### Finding the biaxial strain in the (001) plane that gives In2BiBr (Imm2) a chosen Fermi velocity

For In2BiBr (Imm2), the Fermi velocity should reach 6.46 ×10⁵ m/s, within 0.03 ×10⁵ m/s. The task is to find the biaxial strain in the (001) plane at which this happens. Each run is a PBEsol calculation in VASP 6.6.1. The set of possible settings is 0, +0.75, +1.5 and +2.25 %, and no others can be run.

I started at 0 %. This gives 7.02 ×10⁵ m/s. A value above the target at the end of the range leaves only one direction open. The run with +0.75 % comes next and gives 6.67 ×10⁵ m/s. A straight line through the last two runs reaches the target at about +1.20 %. The nearest available setting is +1.5 %. It gives 6.46 ×10⁵ m/s. The result matches 6.46 ×10⁵ m/s within the tolerance. So the search stops after three runs.